**Screening crystals of space group I4_1/amd by maximum zone-centre phonon frequency without LO shift**

We search 9 crystals of space group I4_1/amd for a maximum zone-centre phonon frequency without LO shift of 491 cm⁻¹, within 7 cm⁻¹. Each candidate is calculated in turn with r2SCAN in VASP 6.6.1.

For each candidate, the volume per atom from earlier calculations is shown in the table.

\begin{tabular}{lr}
\hline
candidate & volume per atom (Å³) \\
\hline
HfCdN2 & 12.69 \\
Si2Ge & 20.88 \\
ThGa2 & 22.15 \\
YAlN2 & 11.86 \\
TiO2 & 11.47 \\
Ti2N & 12.63 \\
YInN2 & 13.73 \\
YGaN2 & 12.44 \\
YPO4 & 11.93 \\
\hline
\end{tabular}

Earlier results for crystals of space group I4_1/amd show that those with a larger volume per atom mostly have a lower maximum zone-centre phonon frequency without LO shift. This guides the choice. A first calculation on HfCdN2 gives 542 cm⁻¹. The result exceeds the target. We move to YInN2, with a larger volume per atom of 13.73 Å³, and get 506 cm⁻¹. To bring the value down, a crystal with a larger volume per atom is chosen. This is Si2Ge (20.88 Å³), which gives 489 cm⁻¹. That is within the tolerance, so this crystal is the one sought. The search took three runs.